**Crystals that contain copper screened for a target minimum direct gap**

Here the question is which of 12 crystals that contain copper reaches a minimum direct gap of 1.687 eV within 0.060 eV, answered by calculating one candidate at a time with r2SCAN+D3(BJ) in GPAW. The geometries used here come from an earlier relaxation with r2SCAN. Below, the candidates are listed together with their mean atomic mass, which is known beforehand.

| candidate | structure | mean atomic mass (u) |
|---|---|---|
| Cu2O | Pn-3m | 47.7 |
| CdCu2GeSe4 | I-42m | 78.5 |
| Cu2HgSiTe4 | I-42m | 108.3 |
| InCuO2 | R-3m | 52.6 |
| AlCuSe2 | I-42d | 62.1 |
| Cu2HgI4 | I-42m | 119.3 |
| InCu2BS4 | I-4 | 47.6 |
| GaCuSe2 | I-42d | 72.8 |
| GaCuO2 | R-3m | 41.3 |
| CdCu2SnTe4 | I-42m | 108.6 |
| InCu2BTe4 | I-4 | 95.4 |
| CaCu2GeSe4 | I-42m | 69.5 |

Among crystals that contain copper, a higher mean atomic mass has mostly gone with a smaller minimum direct gap in earlier results, and the choice of candidates follows this trend.

The first candidate is Cu2O, with a calculated minimum direct gap of 0.782 eV. Since the value is below the target, the next choice is GaCuO2, whose mean atomic mass is lower at 41.3 u. The result is 2.146 eV. The linear estimate based on the last two results is a mean atomic mass of about 43.5 u. Of the candidates not yet calculated, InCu2BS4 (47.6 u) lies nearest and yields 1.584 eV. Based on the results so far and the rule guiding the search, the sought crystal should have a mean atomic mass between 41.3 u and 47.6 u. None of the untried candidates falls in this interval, so the search ended without a match after three runs. The closest result was that of InCu2BS4, at 1.584 eV.